Search over pressure for Rb2SnCl6 (Fm-3m). Target mean nearest-neighbour distance: 2.6686 Å within 0.0020 Å. Each run is an r2SCAN calculation in GPAW 26.7.0. The available settings are 0, 0.5, 1, 1.5 and 2 GPa. No others can be run.

First setting 0 GPa. The value comes out as 2.6991 Å. The result is too high. From physics, pressure usually brings the atoms closer together. That points to 1 GPa as the next setting. 1 GPa gives 2.6785 Å. Drawing a straight line through the two latest runs points to about 1.48 GPa. So the next run is at 1.5 GPa, which gives 2.6699 Å. This is close enough. The search is complete after three runs.